Among 14 films with (110) faces, I want the one whose ionisation energy comes to 5.982 eV within 0.100 eV. The ionisation energy is calculated with PBE0@PBE in GPAW, candidate by candidate. I did not relax the structures with the method used for these numbers. They were relaxed with PBE first.

For each candidate the band gap is already known from earlier calculations, as follows.

| candidate | crystal structure | film | band gap (eV) |
|---|---|---|---|
| HfGeTe4(110) | Cmc2_1 | 11.5 Å | 1.576 |
| Al5Sb2As3(110) | – | 10 Å, Sb at the surface | 1.469 |
| CsKSnCl6(110) | F-43m | 3.7 Å | 5.124 |
| ZrSiO4(110) | I4_1/amd | 4.7 Å | 6.614 |
| B7As2P5(110) | – | 11 Å, As at the surface | 1.789 |
| BP(110) | – | 11 Å, P at the surface | 1.681 |
| SrS(110) | rock salt | 12.9 Å | 3.853 |
| Y2Si2O7(110) | C2/m | 10.8 Å | 6.626 |
| SnS(110) | Pnma | 3.8 Å | 2.262 |
| SiSe2(110) | I-42d | 8.0 Å | 3.548 |
| MgO(110) | rock salt | 15.0 Å | 4.396 |
| InAlN2(110) | I-42d | 8.4 Å | 2.583 |
| BN(110) | zinc blende | 16.6 Å | 4.696 |
| SiC(110) | zinc blende | 4.7 Å, H-capped | 4.405 |

My choice follows earlier results for films with (110) faces, in which a larger band gap mostly came with a higher ionisation energy. Run 1 is Al5Sb2As3(110), giving 5.457 eV. Since the value is too low, I pick SnS(110), whose band gap is larger at 2.262 eV. Result: 6.010 eV. This is the crystal sought. Search finished after two runs.